# Searching among crystals of space group P4/mmm for a given linear thermal expansion coefficient at 300 K

This section searches 9 crystals of space group P4/mmm for a linear thermal expansion coefficient at 300 K of 8.6 ×10⁻⁶/K, with a tolerance of 1.0 ×10⁻⁶/K. The linear thermal expansion coefficient at 300 K is calculated for each candidate in turn, with PET-OMAD-S in UPET.

The table below lists the Debye temperature of every candidate, taken from earlier calculations.

\begin{tabular}{lr}
\hline
candidate & elastic Debye temperature (K) \\
\hline
K2PtCl4 & 171.40 \\
NbRhIr2 & 438.54 \\
NaAgCl2 & 223.61 \\
TaPd & 325.15 \\
TaAl3 & 304.17 \\
ScZrN2 & 774.63 \\
ZnNiCu2 & 395.16 \\
NbRh & 359.26 \\
Sr2TeSe & 224.82 \\
\hline
\end{tabular}

Among crystals of space group P4/mmm, a higher Debye temperature has mostly gone with a smaller linear thermal expansion coefficient at 300 K in earlier results, and the search uses this as a guide. The search starts with K2PtCl4, whose linear thermal expansion coefficient at 300 K comes out as 43.4 ×10⁻⁶/K. Since the value is too high, the search turns to a higher Debye temperature, choosing ScZrN2 (774.63 K). It gives 6.1 ×10⁻⁶/K. Too low, so NbRhIr2 is tried next, with a lower Debye temperature of 438.54 K. Its result is 6.3 ×10⁻⁶/K. To bring the value up, a crystal with a lower Debye temperature is chosen: ZnNiCu2, at 395.16 K. It gives 14.4 ×10⁻⁶/K. The search ended without a match. Judging by the results so far and the rule that guided the search, the wanted crystal should have a Debye temperature between 395.16 K and 438.54 K, but none of the untried candidates falls in that range. The closest result was that of NbRhIr2, at 6.3 ×10⁻⁶/K.